### Si12Ge3Sn (R3m) and biaxial strain in the (0001) plane: a step-by-step search for a wanted volume per atom

Our question is at what biaxial strain in the (0001) plane the volume per atom of Si12Ge3Sn (R3m) reaches 21.932 Å³, allowing a tolerance of 0.050 Å³. To answer it, we run calculations with PET-MAD-S 1.6 in UPET 0.3.1. Only -1.5, -0.75, 0, +0.75 and +1.5 % are available as settings for the runs, and any answer must be chosen from among them.

We begin with a first run at +0.75 %, which gives 21.682 Å³.

Because the current value is too low, we need to push it the other way. Here a basic physical fact helps: stretching a crystal usually gives it more volume. Following it, we choose +1.5 % and obtain 21.933 Å³.

That result is close enough to the target, 21.932 Å³, and the search ends after two runs.

For a more precise answer, interpolation between the runs puts exactly 21.932 Å³ at about +1.497 %.